Target: an elastic constant C33 of 118 GPa, within 2 GPa. Candidates: 9 crystals that contain cadmium. Method: Stillinger-Weber in LAMMPS 22 Jul 2025, one candidate per run.

The table lists the mean nearest-neighbour distance of each candidate, taken from earlier calculations.

```
candidate     structure  mean nearest-neighbour distance (Å)
CdHg4Te5            R3m                                 2.80
Cd6Hg2Te6SeS        R3m                                 2.68
Cd4Hg2SeS5         P3m1                                 2.53
ZnCd2S3           I-4m2                                 2.44
CdHg4Te4Se          R3m                                 2.75
Zn4CdTeSe4          R3m                                 2.50
Cd5HgTe6           P3m1                                 2.80
Zn5Cd2SeS6          R3m                                 2.38
ZnCd2Se2S         I-4m2                                 2.50
```

For crystals that contain cadmium, mean nearest-neighbour distance and elastic constant C33 mostly move in opposite directions in earlier results. A larger mean nearest-neighbour distance therefore suggests a lower elastic constant C33. The first candidate is ZnCd2Se2S. Its elastic constant C33 comes out at 94 GPa. Below the target, the search moves to a smaller mean nearest-neighbour distance and takes Zn5Cd2SeS6 (2.38 Å). This gives 131 GPa. A straight line through the last two results puts the target at a mean nearest-neighbour distance of about 2.42 Å. Of the remaining candidates, ZnCd2S3 comes nearest, at 2.44 Å. It gives 106 GPa. The search ended without a match. The results so far and the search rule place the wanted mean nearest-neighbour distance between 2.38 Å and 2.44 Å. No untried candidate falls in that range. The closest result was that of ZnCd2S3, at 106 GPa.